Which of 9 crystals that contain hydrogen has a density of 1.894 g/cm³, within 0.200 g/cm³? Candidates are calculated one after another with PBE+D3(BJ) in VASP.

For every candidate the mean atomic mass is already available:

```
candidate            mean atomic mass (u)
CaPbH4 (P-6m2)                       41.9
LiAs2HO6 (R32)                       25.4
CdH2O2 (P-3m1)                       29.3
CuH2SO5 (P-1)                        19.7
Na2CaH2Cl2 (P4/mmm)                  22.7
CaH2 (fluorite)                      14.0
InAuH4 (Cmmm)                        52.6
KH2N (P4_2/ncm)                      13.8
Ga3P3H2 (R3m)                        38.0
```

In earlier results for crystals that contain hydrogen, crystals whose mean atomic mass is higher mostly had a higher density. The search follows this rule within the family.

CaPbH4 comes first. Its density is 6.104 g/cm³. With the result too high, CaH2 is chosen for its lower mean atomic mass of 14.0 u. It returns 1.820 g/cm³. With this result, the crystal sought has been found, and the search stops after two runs.